### Finding the biaxial strain in its plane that gives NiO2 (single layer) a chosen film height

Our task is to find the biaxial strain in its plane for which the film height of NiO2 (single layer) comes to 1.91 Å, allowing a deviation of 0.01 Å. The calculations are done with PBEsol in Quantum ESPRESSO. The available settings are -1.5, 0, +1.5 and +3 %. Any answer therefore has to be one of these values.

At 0 %, the starting point, the calculation yields 1.87 Å.

This is too low, and a single run does not tell us which way to go. So we make a second run, at +3 %, which gives 1.79 Å.

From a linear estimate based on the last two runs, about −1.5 % should reach the target. The closest setting available is −1.5 %, giving 1.91 Å.

This meets the target within the tolerance, and the search stops here. All together, three runs were made.